### The density of HfWN2 (P-6) as a function of the biaxial strain in the (0001) plane

At which biaxial strain in the (0001) plane does the density of HfWN2 (P-6) reach 14.00 g/cm³, within 0.02 g/cm³? We answer this with a series of PET-OMat-S calculations in UPET. Runs were possible at -2.25, -1.5, -0.75 and 0 % and at no other settings, which limits the question to these points.

The first run, at 0 %, gives 13.86 g/cm³. The value so far was too low. Because stretching a crystal usually lowers its density, the next run used -0.75 %, which gave 14.01 g/cm³. The value is therefore acceptable, and the search concludes after two runs in total.